At which thickness of a film with (111) faces does the electron affinity of Rb2PdCl6 (Fm-3m) come to 5.42 eV, within 0.01 eV? Calculations with PBEsol in GPAW answer this. The available settings are limited to 5.7, 11.4, 17.1 and 22.7 Å, and no runs are possible between or beyond them.

The first run, at 5.7 Å, gives 5.15 eV. The starting setting sat at the edge of what is available, and the value it produced is too low. That leaves only settings on one side. Running 17.1 Å next gives 5.39 eV. Going the same way, further than before, the run at 22.7 Å gives 5.42 eV. The value falls within the tolerance of the target, which completes the search in three runs.